Finding the biaxial strain in the (100) plane that gives ZnGeN2 (Pna2_1) a chosen band gap

Here the biaxial strain in the (100) plane serves as the setting to be tuned. The goal is a band gap of 2.750 eV for ZnGeN2 (Pna2_1), within 0.020 eV, as calculated with GLLB-SC in GPAW 26.7.0. Structural relaxation preceded these calculations and was done with PBE. The calculations are available only at the following settings: -1.5, -1, -0.5 and 0 %.

Starting at 0 %, the calculation returns 2.697 eV. The first run was made at an extreme setting. Its result was too low. This left only the settings on one side as candidates. The next choice was -1 %, which gave 2.836 eV. A linear estimate from the last two results points to about -0.38 %. The run at -0.5 %, the closest available setting, gives 2.784 eV. The target of 2.750 eV lies between the results for -0.5 % and 0 %. These two settings are neighbours among those available. Neither result lies within the tolerance. The closer of the two is -0.5 %, with 2.784 eV. A straight line between the two results reaches the target at about -0.30 %.